**The hunt for a set effective hole mass among crystals that contain boron**

The search here runs through 10 crystals that contain boron, looking for an effective hole mass of 3.5 mₑ within 0.1 mₑ. Each candidate is calculated in turn with PBEsol, using VASP 6.6.1.

As a starting point, here is the minimum direct gap of each candidate from earlier calculations.

```json
[
  {"candidate": "ScBN2 (P-4m2)", "minimum direct gap (eV)": 0.5},
  {"candidate": "Ga5BP6 (Cm)", "minimum direct gap (eV)": 1.5},
  {"candidate": "InBO3 (R-3c)", "minimum direct gap (eV)": 3.3},
  {"candidate": "YSc3B2N6 (Cm)", "minimum direct gap (eV)": 2.3},
  {"candidate": "LaScB2O6 (R-3)", "minimum direct gap (eV)": 4.7},
  {"candidate": "B2SbP (P-4m2)", "minimum direct gap (eV)": 0.6},
  {"candidate": "B3AsP2 (Pmm2)", "minimum direct gap (eV)": 1.1},
  {"candidate": "KMg2BO3F2 (R32)", "minimum direct gap (eV)": 4.8},
  {"candidate": "GaInB2N4 (P2/m)", "minimum direct gap (eV)": 2.2},
  {"candidate": "Sc4AlBN6 (P3m1)", "minimum direct gap (eV)": 2.2}
]
```

For crystals that contain boron, earlier calculations suggest that the effective hole mass is mostly larger when the minimum direct gap is larger. The choice of candidates follows that trend.

A calculation for B2SbP opens the search and yields 0.2 mₑ. Since the value is below the target, KMg2BO3F2 follows, its minimum direct gap of 4.8 eV being larger. It returns 3.5 mₑ. This is the crystal the search was looking for, found after two runs.